HoB2 (P6/mmm): adjusting biaxial strain in the (0001) plane to reach a chosen density

At which biaxial strain in the (0001) plane does the density of HoB2 (P6/mmm) come to 8.78 g/cm³, within 0.02 g/cm³? We answer this with PBE+U runs in VASP 6.6.1. The setup allows runs at -2, -1, 0 and +1 % and at no other settings.

First run at -2 %: 8.92 g/cm³.

The value so far is too high. Since stretching a crystal usually lowers its density, the next run moves to -1 %, which gives 8.78 g/cm³.

That is within the tolerance. The search takes two runs in total.